We search for the strain along [100] under uniaxial stress that brings the band gap of TaNO (C2/m) to 2.313 eV, with a tolerance of 0.003 eV. Each run uses RPBE in SIESTA 5.4.2. Before the calculations, each structure was relaxed using PBEsol. The choice of settings is limited to -1.6, -0.8, 0, +0.8 and +1.6 %.

The search begins at -1.6 %, with a result of 2.161 eV. The first result, taken at an end of the range, was too low. This leaves only one direction open. Running with 0 % gives 2.272 eV. The linear estimate from the last two runs is about +0.59 %. We use the closest setting, +0.8 %, and get 2.311 eV. The value is close enough to the target, so the search ends after three runs.